## Picking a crystal from crystals that contain phosphorus by its band gap

This page records a search among 10 crystals that contain phosphorus for a band gap of 2.85 eV (tolerance 0.06 eV). Calculations were done one by one with PW91 in VASP. All structures come from an earlier relaxation with PBEsol.

I had the mean atomic mass for every candidate beforehand. Here it is:

| candidate | structure | mean atomic mass (u) |
|---|---|---|
| Al3Ga2InP6 | Cm | 43.4 |
| Al2AsP | R3m | 40.0 |
| LiAgP2S6 | C2 | 36.9 |
| Li2TaNbP2Cl2 | P-6m2 | 52.6 |
| MoP | WC type | 63.5 |
| AlGaInP3 | P1 | 50.7 |
| Al2B2Sb2AsP | R3m | 53.1 |
| AlGaInP3 | Cm | 50.7 |
| Na4TiP2O9 | Cmme | 21.6 |
| FeCo4W3P4 | Pm | 80.6 |

The choice follows a trend seen earlier among crystals that contain phosphorus, where a higher mean atomic mass mostly goes with a smaller band gap.

1. For Al2B2Sb2AsP, the first one I calculated, the band gap is 0.66 eV.
2. Since the result is below the target, I picked Na4TiP2O9, with a lower mean atomic mass of 21.6 u. Its result is 2.87 eV.

This crystal is the match, and the search is finished after two runs.